Among 8 crystals that contain oxygen, which one comes to a minimum direct gap of 3.355 eV, within 0.100 eV? To find out, LDA calculations are run in ABINIT, one crystal at a time. Before these calculations, the structures had been relaxed with HSE06. Each candidate's mean atomic mass is known beforehand:

```
candidate  structure  mean atomic mass (u)
SiO2          C222_1                 20.03
Ba2HfTiO6       P4mm                 59.70
Ba2TiSnO6      Fm-3m                 53.72
SiO2           I-42d                 20.03
Li6PIO5        F-43m                 21.50
Li6PBrO5       F-43m                 17.89
KNbO3            R3m                 36.00
Ta2O5           C2/m                 63.13
```

Earlier results for crystals that contain oxygen show that those with a higher mean atomic mass mostly have a smaller minimum direct gap. This guides the choice of the next candidate.

For Li6PIO5, the first candidate, the result is 5.320 eV. Too high, so a higher mean atomic mass is wanted next. Ba2HfTiO6, with 59.70 u, gives 2.498 eV. Since the value lies below the target, we take Ba2TiSnO6, whose mean atomic mass is lower at 53.72 u. Its result is 3.011 eV. Below the target. Next is KNbO3, with a mean atomic mass of 36.00 u, which is lower. The calculation gives 3.399 eV. That matches the target 3.355 eV within the tolerance, and the search ends after four runs.